Protocol: selecting one of the crystals with the rock-salt structure by its band gap

I want to find, among 12 crystals with the rock-salt structure, one with a band gap of 4.57 eV, within 0.20 eV. I compute the candidates one after another with PBE+D4 in VASP. From earlier calculations I already have the volume per atom for every candidate:

| candidate | volume per atom (Å³) |
|---|---|
| NaI | 32.89 |
| KBr | 36.01 |
| TiC | 9.98 |
| NaH | 13.78 |
| CaS | 22.70 |
| SnTe | 31.28 |
| BiTe | 32.84 |
| RbCl | 36.22 |
| PbTe | 33.74 |
| SnO | 16.33 |
| MgS | 17.23 |
| CdO | 13.31 |

Guide for the search: among crystals with the rock-salt structure, earlier results show that a larger volume per atom mostly comes with a larger band gap.

I start with BiTe. Its band gap comes out as 0.00 eV.

Too low. The next candidate has a larger volume per atom: RbCl (36.22 Å³). The result is 4.95 eV.

From a straight line through the previous two points, I expect the target at a volume per atom of roughly 35.96 Å³. I calculate KBr (36.01 Å³), the nearest one left, and obtain 4.45 eV.

This crystal is the one I was looking for, so the search ends here.